Question: at which strain along [1-100] under uniaxial stress does the uniaxial stress of Ga5In3As4N4 (P3m1) reach 0.85 GPa, within 0.10 GPa? Calculations with PBE in VASP 6.6.1 answer it. Runs are available only at -1.5, -0.75, +0.75 and +1.5 %.

Run 1 at +0.75 % gives 0.63 GPa.

The value so far is too low. Since more stretching needs more tensile stress, the next setting is +1.5 %. It gives 1.13 GPa. No available setting hits 0.85 GPa. Between +0.75 % and +1.5 % the result crosses the target, but both ends fall outside the tolerance. Nearest: +0.75 %, 0.63 GPa. Straight-line estimate: about +1.08 %.